### Choosing the pressure that gives AlCuAg (Imm2) its target mean nearest-neighbour distance

We seek the pressure at which AlCuAg (Imm2) has a mean nearest-neighbour distance of 2.579 Å (tolerance 0.002 Å). The mean nearest-neighbour distance is calculated with PBEsol, using GPAW 26.7.0. The available settings are 0, 1.5, 3 and 6 GPa. Runs cannot be performed anywhere else.

The first run, at 0 GPa, gives 2.598 Å. The value so far is too high. Since pressure usually brings the atoms closer together, the next setting to try is 1.5 GPa, which gives 2.589 Å. A straight line through the last two runs reaches the target at about 3.2 GPa. The nearest available setting is 3 GPa, which gives 2.580 Å. This falls within the tolerance, which ends the search.